### Searching crystals that contain germanium for a given mean nearest-neighbour distance

The question is which of 11 crystals that contain germanium has a mean nearest-neighbour distance of 2.3534 Å, within 0.0200 Å. The mean nearest-neighbour distance is calculated with PBE in VASP, for one candidate at a time. The table lists each candidate with its mean atomic mass, which is already known.

| candidate | structure | mean atomic mass (u) |
|---|---|---|
| HfSiGe2Sn4O16 | Fmmm | 45 |
| Si5Ge3 | P-43m | 45 |
| ScVGe2 | Pmn2_1 | 60 |
| GeSn2C | P-4m2 | 81 |
| Cs2Ge2I3Cl3 | P-4m2 | 90 |
| Si11Ge | Cm | 32 |
| CoNiSiGe | P2_1 | 55 |
| CuAuGe2 | P-3m1 | 101 |
| Zr2Si3Ge3C2 | Imm2 | 51 |
| TiGe | rock salt | 60 |
| La3Ge2N3O4 | I-4m2 | 56 |

Among crystals that contain germanium, the mean atomic mass and the mean nearest-neighbour distance mostly rise together. So a higher mean atomic mass points to a larger mean nearest-neighbour distance. This guides the next choice.

TiGe is the first candidate. Its mean nearest-neighbour distance is 2.5974 Å.

Since this is too high, HfSiGe2Sn4O16 is chosen next. Its mean atomic mass, 45 u, is lower. It gives 1.9540 Å.

By a linear estimate, the target needs a mean atomic mass of about 54 u. Among the remaining crystals, CoNiSiGe is closest (55 u). It gives 2.3519 Å.

So this crystal meets the target of 2.3534 Å. The search stops.